To find a crystal with a density of 16.69 g/cm³ within 0.30 g/cm³ among 12 crystals that contain palladium, candidates are calculated one after another with PBE in VASP 6.6.1.

Known values of mean atomic mass for the candidates are as follows.

| candidate | structure | mean atomic mass (u) |
|---|---|---|
| Sc3PdRu | Pm-3m | 68.47 |
| PdBr | P2_13 | 93.16 |
| AgPd2 | R-3m | 106.90 |
| Pd4Pt | P4/mmm | 124.15 |
| Pd3PbC | Pm-3m | 107.69 |
| Zr2PdSi4Ge | I-42m | 59.23 |
| NaPdC | P4/mmm | 47.14 |
| NbPdSe3 | P6/mmm | 87.25 |
| Al3Pd | Cmc2_1 | 46.84 |
| Na4Pd | Pm-3m | 39.68 |
| PdOs | CsCl type | 148.32 |
| PdGe | P4/mmm | 89.53 |

Earlier results for crystals that contain palladium show that those with a higher mean atomic mass mostly have a higher density, and this guides the choice of candidates. First, PdGe is calculated, giving a density of 9.22 g/cm³. With the result below the target, the search moves to a higher mean atomic mass and takes PdOs (148.32 u), which gives 16.60 g/cm³. This is the crystal sought, and the search ends.